### ScHf5 (P-62m): pressure needed for a given density

At which pressure does the density of ScHf5 (P-62m) reach 11.70 g/cm³, within 0.02 g/cm³? PBE calculations in CP2K answer this. Calculations are available only at 0, 1, 2, 3 and 4 GPa.

First run: 0 GPa, giving 11.36 g/cm³. The value so far is too low. Since pressure raises the density, the next run uses 2 GPa, which gives 11.60 g/cm³.

Drawing a straight line through the last two runs puts the target near 2.8 GPa. The closest available setting is 3 GPa, which gives 11.71 g/cm³. This value is close enough to 11.70 g/cm³, so no further runs are needed. Total: three runs.

The table below gives every run in the order it was made.

| pressure (GPa) | density (g/cm³) |
|---|---|
| 0 | 11.36 |
| 2 | 11.60 |
| 3 | 11.71 |